For In4SbAs3 (Cm), which strain along [100] under uniaxial stress gives a mean nearest-neighbour distance of 2.6371 Å, within 0.0010 Å? We answer this with calculations in UPET 0.3.1, using PET-OMAD-S+D3(BJ). Runs are possible at -1.6, -0.8, 0, +0.8 and +1.6 % and at no other settings.

A first calculation at 0 % yields 2.6270 Å. The current value is too low. It is known that stretching a crystal usually moves its atoms apart, so the appropriate next step is +1.6 %, for which the value is 2.6370 Å. This is within the tolerance of the target, and the search is complete.